At which share of N replaced by C does the density of Ta5NbN3 (Cm) come to 14.01 g/cm³, within 0.03 g/cm³? Calculations with r2SCAN in the unnamed plane-wave code answer this. Runs are available only at the following settings: 0, 33.3, 66.7 and 100 %.

Run 1 at 33.3 %: 14.23 g/cm³.

The result is above the target. A second run at 100 % is needed to see which way to go, and it gives 13.79 g/cm³.

By a linear estimate, the target lies at about 67 %. Running at the nearest available setting, 66.7 %, gives 14.01 g/cm³.

This satisfies the tolerance, so no further runs are needed. Total: three runs.